This memo sets out a search for the biaxial strain in the (001) plane giving BeTe (zinc blende) a minimum direct gap of 3.622 eV within 0.020 eV, using PBEsol calculations in GPAW with local orbitals. Only the settings 0, +0.75, +1.5 and +2.25 % are available for calculation.

The initial run was made at 0 % and gave 3.727 eV. Because the first setting was at the edge of the range and its value was too high, the remaining settings all lie in one direction. +0.75 % follows and returns 3.612 eV. The value falls within tolerance, which concludes the search after two runs.